At what pressure does the Fermi velocity of ZrTaGe2 (Pmm2) reach 5.88 ×10⁵ m/s, to within 0.02 ×10⁵ m/s? We answer this with calculations using MS2 in GPAW. Calculations can only be run at the following settings: 0, 2.5, 5 and 10 GPa.

At 5 GPa, the first calculation gives 5.98 ×10⁵ m/s. Since the value is too high and one run cannot indicate the direction, we try 10 GPa next. This gives 6.10 ×10⁵ m/s. A straight line through the last two runs reaches the target at about 0.8 GPa. The nearest available setting is 0 GPa, which gives 5.83 ×10⁵ m/s. From a straight line through the two most recent points, the target lies near 1.9 GPa. At 2.5 GPa, the nearest available setting, the result is 5.91 ×10⁵ m/s. Between 0 GPa and 2.5 GPa the result passes through 5.88 ×10⁵ m/s, but neither setting gives a value within the tolerance. The nearer one is 2.5 GPa, with 5.91 ×10⁵ m/s. On a straight line between the two results, the target would sit at approximately 1.6 GPa.